A search among crystals of space group C2/m for a prescribed minimum direct gap

Which of 11 crystals of space group C2/m has a minimum direct gap of 6.6 eV, within 0.2 eV? To answer this, the minimum direct gap is calculated candidate by candidate at the GLLB-SC level using GPAW. The geometries used here were obtained from earlier relaxations with LDA.

Each candidate is listed below together with its mean atomic mass, which is known beforehand.

| candidate | mean atomic mass (u) |
|---|---|
| Pb3TeSe2 | 151 |
| Ga2O3 | 37 |
| Al2O3 | 20 |
| Sc3GaIn2N6 | 43 |
| Si3SnO8 | 28 |
| HfSi3O8 | 33 |
| AlInCu2O4 | 42 |
| Si3GeO8 | 24 |
| TiO2 | 27 |
| ScInCu2O4 | 44 |
| Pb4Te2SeS | 149 |

The choice of candidates is guided by the observation, from earlier results for crystals of space group C2/m, that a higher mean atomic mass tends to coincide with a smaller minimum direct gap. The first candidate, Sc3GaIn2N6, gives a minimum direct gap of 1.7 eV. Since the result lies below the target, the next candidate should have a lower mean atomic mass. The choice is Al2O3 (20 u), giving 8.5 eV. A straight line through the last two results places the target at a mean atomic mass of about 26 u. Of the remaining candidates, TiO2 (27 u) comes closest and gives 5.3 eV. With the value too low, a lower mean atomic mass is sought, and Si3GeO8 (24 u) is selected. It returns 6.7 eV. Agreement with 6.6 eV is achieved within the tolerance, identifying this crystal as the one sought.